# Which of the crystals that contain rubidium has the wanted density

The target was a density of 4.210 g/cm³, within 0.100 g/cm³. The candidates were 13 crystals that contain rubidium. I calculated one at a time, with PBEsol in VASP 6.6.1.

For guidance I used the mean atomic mass, which is known for all of them:

```
candidate    structure  mean atomic mass (u)
Rb2CuSbCl6       Fm-3m                    57
Rb2LiInCl6      P4/mmm                    51
Rb4I3Cl          Pm-3m                    95
RbTlPtI6         F-43m                   138
Rb2ScInSe4       I-42m                    81
Rb4Br3Cl         Pm-3m                    77
RbTiSeO           Pmm2                    57
RbSrI3            Pnma                   111
Rb2Pt3Se2S2       Cmmm                   109
RbZnBi          P4/nmm                   120
Rb2SnBrCl5        I4mm                    61
RbK3I4           Pm-3m                    89
RbCdBr3       P6_3/mmc                    88
```

I chose by mean atomic mass. In earlier results for crystals that contain rubidium, crystals with a higher mean atomic mass mostly have a higher density. First up was RbTiSeO. The result was 3.841 g/cm³. The value was too low, so the next candidate needed a higher mean atomic mass. Rb2SnBrCl5 has 61 u. Its result was 3.426 g/cm³. The result for Rb2SnBrCl5 moved away from the target, against the rule of thumb. So mean atomic mass isn't all that counts. I carried on with the search. Since the value is too low, I pick Rb4Br3Cl, whose mean atomic mass is higher at 77 u. Result: 3.288 g/cm³. Rb4Br3Cl went the wrong way, despite the rule of thumb. Mean atomic mass clearly isn't the whole story. The search continued. To bring the value up, we picked Rb4I3Cl, with a higher mean atomic mass of 95 u, and obtained 3.430 g/cm³. Too low. Next was RbSrI3, with a higher mean atomic mass of 111 u. The result was 4.244 g/cm³. This one fits, so I stopped here.